Calculations with optB88-vdW in CP2K are used to track down the biaxial strain in the (001) plane at which the density of La3InN (Pm-3m) comes to 6.860 g/cm³, allowing a margin of 0.010 g/cm³. Because runs can only be performed at -3, -2, -1 and 0 %, the question comes down to choosing among these settings.

The search begins at -2 %, where the result is 6.759 g/cm³. So far the result is too low. Physics offers a guide here: stretching a crystal usually lowers its density. Following that hint, the next run uses -3 % and yields 6.858 g/cm³. That falls inside the tolerance, which brings the search to a close.